The question is at which pressure the density of AlB7N8 (Cm) reaches 2.414 g/cm³, to within 0.020 g/cm³. Calculations with VASP at the PBE+D3(BJ) level are used to answer it. Calculations are, however, available only at 0, 1, 2 and 4 GPa, so the answer must be drawn from these settings alone.

At 4 GPa, the calculation yields 2.649 g/cm³. Because pressure raises the density, a value that is too high indicates which side of the range to explore. The next run, at 2 GPa, yields 2.508 g/cm³.

Drawing a straight line through the two most recent results, one expects the target at roughly 0.7 GPa. At 1 GPa, the nearest available setting, the value is 2.423 g/cm³. This falls within the tolerance, and the search concludes after three runs.